This section searches 12 crystals of three elements for a minimum direct gap of 1.9 eV, with a tolerance of 0.1 eV. We compute the minimum direct gap of one candidate after another with LDA in PySCF 2.15.1. All structures enter these calculations after a prior relaxation with PBEsol. We know the mean atomic mass of all candidates in advance, as the table below shows.

```
candidate	structure	mean atomic mass (u)
Al2In3P5	R3m	55.33
Al5AsP4	I-4	33.37
Ca3SbN	Pm-3m	51.20
Si5GeN8	F-43m	23.22
TaCu3Te4	P-43m	110.25
Cs2TeBr6	Fm-3m	96.98
AlBN2	P-4m2	16.45
ZnCdTe2	P3m1	108.25
BaLiBi	P6_3/mmc	117.75
K3BrO	Pm-3m	42.64
K2SnCl6	Fm-3m	45.51
GeSiO3	cubic perovskite	29.74
```

The choice of the next candidate follows a trend seen in earlier results for crystals of three elements: a higher mean atomic mass mostly comes with a smaller minimum direct gap. A first calculation, for ZnCdTe2, returns 0.7 eV. We are below the target and move to Al2In3P5, whose mean atomic mass of 55.33 u is lower. This gives 1.0 eV. Too low a value calls for a lower mean atomic mass. With 23.22 u, Si5GeN8 fits, and its calculation yields 3.4 eV. The last two results, joined by a straight line, point to a mean atomic mass of about 43.29 u. Of the candidates left, K3BrO (42.64 u) comes closest, and its calculation returns 0.7 eV. A linear estimate from the last two results places the target near a mean atomic mass of 34.01 u. We take Al5AsP4, the closest of those left at 33.37 u, and obtain 1.9 eV. The result meets the target of 1.9 eV, so this crystal is the one sought.